The study seeks the biaxial strain in the (0001) plane at which GaAlAs2 (P3m1) has a volume per atom of 24.13 Å³, within 0.03 Å³. We run CHGNet 0.3.0 in the chgnet package to find it. Runs are available at 0, +1.2, +2.4 and +3.6 % and at no other setting.

The search begins at 0 %, which gives 23.70 Å³.

The value so far is too low. Since stretching a crystal usually gives it more volume, the search moves to +2.4 %, which gives 24.13 Å³. With this the search reaches 24.13 Å³ within the tolerance and stops.